The question is which biaxial strain in the (0001) plane gives WSn3S8 (R-3m) a volume per atom of 22.82 Å³, to within 0.05 Å³. I answered it with PET-OMAD-S calculations in UPET. Runs are only available at -2.4, -1.6, -0.8 and 0 %.

At 0 % the result is 23.10 Å³.

Since stretching a crystal usually gives it more volume and the value so far is too high, −1.6 % is the next setting to try. It gives 22.51 Å³.

Drawing a straight line through the last two results gives about −0.76 %. At −0.8 %, the closest setting, the result is 22.81 Å³.

This is within the tolerance, and the search is done.